**Which of the crystals of three elements has the wanted effective hole mass?**

We look for an effective hole mass of 1.33 mₑ, to within 0.02 mₑ, among 11 crystals of three elements, calculating the candidates one by one with SCAN in GPAW 26.7.0. All structures used here had first been relaxed with r2SCAN+D3(BJ). For each candidate, the band gap is available from previous calculations and is listed below.

```json
[
  {"candidate": "GaTeCl", "structure": "Pnnm", "band gap (eV)": 2.49},
  {"candidate": "Al2SeS", "structure": "Cm", "band gap (eV)": 1.77},
  {"candidate": "Ga2TeSe", "structure": "P6_3mc", "band gap (eV)": 0.82},
  {"candidate": "W4Se3S5", "structure": "Pm", "band gap (eV)": 1.08},
  {"candidate": "In2SeS", "structure": "Cm", "band gap (eV)": 1.40},
  {"candidate": "MgH2O2", "structure": "P-3m1", "band gap (eV)": 5.37},
  {"candidate": "GaInS2", "structure": "R3m", "band gap (eV)": 1.37},
  {"candidate": "Hf3Se5S", "structure": "R3", "band gap (eV)": 0.87},
  {"candidate": "Ga2TeS", "structure": "R3m", "band gap (eV)": 0.92},
  {"candidate": "Ge2CO2", "structure": "I-4m2", "band gap (eV)": 1.90},
  {"candidate": "Ga4Se3S", "structure": "Cm", "band gap (eV)": 1.51}
]
```

Previous results for crystals of three elements point to a simple trend, in which those with a larger band gap mostly also have a larger effective hole mass. The choice of candidates follows this trend.

1. The first candidate is Ga4Se3S, and its effective hole mass comes out as 0.35 mₑ.
2. Since this falls short, the next candidate should have a larger band gap. We take MgH2O2, with 5.37 eV, and get 1.33 mₑ.

This is the crystal we were looking for, and the search ends here.